Among 9 crystals that contain oxygen, one with a band gap of 4.17 eV, within 0.20 eV, was to be found. Candidates were calculated one at a time with PBEsol in Quantum ESPRESSO 7.5.

Earlier calculations have already provided the mean nearest-neighbour distance of every candidate. These values are listed here:

```
candidate,structure,mean nearest-neighbour distance (Å)
Li2H2SeO5,P2_1,1.5140
NiWO4,P2/c,1.8754
SrNiCO2,P4/mmm,2.0503
Sr3LiIrO6,R-3c,2.1304
CsAlSiO4,P1,1.8335
CaSiO3,cubic perovskite,1.9341
SiGeO4,C2/m,1.8070
SrTi2PbO6,P4/mmm,2.1098
LiNbAlSbO6,Pm,1.8893
```

For crystals that contain oxygen, a larger mean nearest-neighbour distance has been found in earlier results to go mostly with a smaller band gap. The choice was guided by this. The first candidate taken was Sr3LiIrO6, and its band gap came out as 0.00 eV. Too low a result was obtained, and the next candidate, SiGeO4, was picked for its smaller mean nearest-neighbour distance of 1.8070 Å. Its result is 2.96 eV. Too low, so the search moved to a smaller mean nearest-neighbour distance, choosing Li2H2SeO5 at 1.5140 Å. It gave 4.18 eV. The target of 4.17 eV is met within the tolerance, so this crystal is the one that was sought.